The question is at which share of Si replaced by C the shear modulus of Si3Ge5 (P-43m) comes to 67.26 GPa, within 2.00 GPa. The runs use PBE in GPAW 26.7.0. Runs are possible only at 0, 33.3, 66.7 and 100 %.

Start at 100 %. The run gives 93.13 GPa. The value from the first run is too high. That run used an extreme setting, so only one direction is left. We take 33.3 % next. The result is 55.40 GPa. Drawing a straight line through the last two results points to about 54 %. The next run is at 66.7 %, the nearest possible. It gives 66.98 GPa. This is close enough. The search stops.